Minimum direct gap of Si2GeSn3N8 (Pm) as a function of biaxial strain in the (010) plane

This search determines the biaxial strain in the (010) plane that brings the minimum direct gap of Si2GeSn3N8 (Pm) to 1.241 eV (tolerance 0.020 eV). Each run is a PBEsol calculation in GPAW 26.7.0. Runs are available only at -1.5, -0.75, 0, +0.75 and +1.5 %.

The first run, at 0 %, gives 1.167 eV. Too low, but one run gives no direction. A second run at −1.5 % yields 1.304 eV.

From the last two runs, a straight line places the target at roughly −0.81 %, so the nearest available setting, −0.75 %, is run next and gives 1.245 eV. The result matches the target of 1.241 eV within the tolerance, so the search stops after three runs.